The task is to find the pressure that brings the lattice parameter c of SiGe2Sn (Pmm2) to 5.800 Å, within 0.006 Å, with PBE calculations in VASP. Calculations are available only at 0, 1, 2, 3 and 4 GPa.

Starting at 0 GPa, the result is 5.926 Å. Since pressure usually shortens the lattice parameters and the present value is too high, 1 GPa is the natural next setting. It yields 5.884 Å. By a linear estimate from the last two runs, the target lies at about 3.0 GPa. The nearest setting, 3 GPa, yields 5.825 Å. A linear estimate from the last two runs puts the target near 3.8 GPa. The closest setting available is 4 GPa, which gives 5.799 Å. This falls within the tolerance, which concludes the search.